The task is to find, among 10 crystals of two elements, a crystal with a Fermi velocity of 3.62 ×10⁵ m/s, within 0.30 ×10⁵ m/s. Candidates are calculated one after another with SOGGA in VASP.

The table below lists the volume per atom of every candidate, taken from earlier calculations.

| candidate | volume per atom (Å³) |
|---|---|
| Cd2Pt (antifluorite) | 20.99 |
| PtRh (P4/nmm) | 14.10 |
| NbSi (Cmcm) | 14.99 |
| ZnTe (rock salt) | 22.23 |
| PdSn (NiAs type) | 19.51 |
| TiPd (Pmma) | 14.95 |
| TiSi (Cmcm) | 14.40 |
| HfSi (Cmcm) | 16.52 |
| PtSn (NiAs type) | 19.80 |
| TaNb3 (Fm-3m) | 17.42 |

Since earlier results for crystals of two elements show that a larger volume per atom mostly comes with a higher Fermi velocity, the candidates are chosen with this in mind. We begin with TaNb3, which gives 5.42 ×10⁵ m/s. The result exceeds the target. The next candidate therefore has a smaller volume per atom: NbSi (14.99 Å³), which gives 5.12 ×10⁵ m/s. This is too high, so a crystal with a smaller volume per atom is chosen next: PtRh, with a volume per atom of 14.10 Å³. It gives 3.55 ×10⁵ m/s. PtRh meets the target with 3.55 ×10⁵ m/s.